Which pressure gives SrCaTi2O6 (P4/mmm) a band gap of 2.339 eV, within 0.004 eV, is determined here by calculations with r2SCAN in VASP. All structures had first been relaxed with PBE. Runs could be performed at 0, 2.5, 5 and 7.5 GPa and at no other settings.

At 0 GPa, the first run yields 2.255 eV. With the first run placed at the extreme end of the range and its result too low, the search could only move in one direction. 5 GPa was therefore tried next, giving 2.314 eV. A straight line through the last two runs reaches the target at about 7.1 GPa. The nearest available setting is 7.5 GPa, which gives 2.340 eV. Since this is within the tolerance of the target value, the search was complete after three runs.

The runs described above are collected in the table below, in the order in which they were carried out.

```
pressure (GPa),band gap (eV)
0,2.255
5,2.314
7.5,2.340
```